A screen of crystals that contain aluminium by formation energy

Among 12 crystals that contain aluminium, the search looks for one with a formation energy of -1.22 eV/atom (within 0.10 eV/atom). Each candidate is calculated separately with PBEsol in VASP 6.6.1. Earlier calculations give the volume per atom for every candidate, as shown in the following table.

| candidate | volume per atom (Å³) |
|---|---|
| YAl3N4 (Pmmm) | 10.03 |
| BaZrAl6 (P4/mmm) | 20.13 |
| LiAl2Cu (P-3m1) | 18.59 |
| AlIn3 (P4/mmm) | 23.38 |
| AlAg (Fd-3m) | 16.68 |
| BaAlBO3F2 (P-62c) | 11.92 |
| LuTa2AlO8 (P2) | 11.18 |
| Al3Ga3AsN5 (P3m1) | 12.44 |
| Al4Ga5InSb10 (Pm) | 29.43 |
| Zn2AlGa2InO8 (Pm) | 10.97 |
| PrAl2Ag2 (P4/nmm) | 20.13 |
| AlCuPt6 (P4/mmm) | 14.36 |

Within crystals that contain aluminium, previous results show a link between the two properties: a larger volume per atom mostly means a higher formation energy. The next candidate is chosen with this in mind.

First, AlAg is calculated. Its formation energy is 0.08 eV/atom. Too high, so the next choice is YAl3N4, whose volume per atom is smaller (10.03 Å³). The result is -1.26 eV/atom. This is the crystal that was looked for, found after two runs.